## Finding the pressure that gives AlGaInP3 (Cm) a chosen density

The task: find the pressure at which the density of AlGaInP3 (Cm) comes to 3.84 g/cm³, within 0.01 g/cm³. The runs use PBE in VASP 6.6.1. For this search, the available settings are 0, 1, 2 and 4 GPa. Values in between cannot be calculated.

We start at 0 GPa. The result is 3.74 g/cm³. Here the result is too low. It is known that pressure raises the density. Following this, we try 1 GPa. It yields 3.79 g/cm³. The linear estimate from the last two runs is 2.0 GPa. Nearest to that is 2 GPa, which gives 3.84 g/cm³. This is within the tolerance. The search ends.

Here are the runs, in the order in which they were carried out.

```json
[
  {"pressure (GPa)": 0, "density (g/cm³)": 3.74},
  {"pressure (GPa)": 1, "density (g/cm³)": 3.79},
  {"pressure (GPa)": 2, "density (g/cm³)": 3.84}
]
```